For Ga5Sb4As (R3m), the biaxial strain in the (10-10) plane is changed until the mean nearest-neighbour distance is 2.572 Å, within 0.001 Å. All runs are done with PBEsol in VASP 6.6.1. Only the values -1, 0, +1 and +2 % can be sampled in the calculations.

The search begins at 0 %, which gives 2.585 Å.

The last value was too high. It is known that stretching a crystal usually moves its atoms apart. This points to -1 % as the next setting. The run gave 2.572 Å.

This value is close enough to the target. The search is complete after two runs.